Tuning the effective hole mass of Ca2SiO4 (Pnma) by biaxial strain in the (001) plane

The question is which biaxial strain in the (001) plane gives Ca2SiO4 (Pnma) an effective hole mass of 3.120 mₑ, within 0.030 mₑ. It was answered by calculations with PBEsol in VASP. Calculations are available only at the following settings: -4.5, -3, -1.5 and 0 %.

The search begins at 0 %, which gives 3.556 mₑ. The first run sat at one end of the available settings and its value came out too high. That leaves only the settings on one side, so the next run uses -3 %, which gives 3.182 mₑ. Still short of the target, though in the right direction. A run further along, at -4.5 %, yields 3.046 mₑ. Neither -4.5 % nor -3 % gives a result within the tolerance, although these two neighbours enclose the target of 3.120 mₑ. A straight line between their results reaches the target near -3.7 %. The best available setting is -3 %, which gives 3.182 mₑ.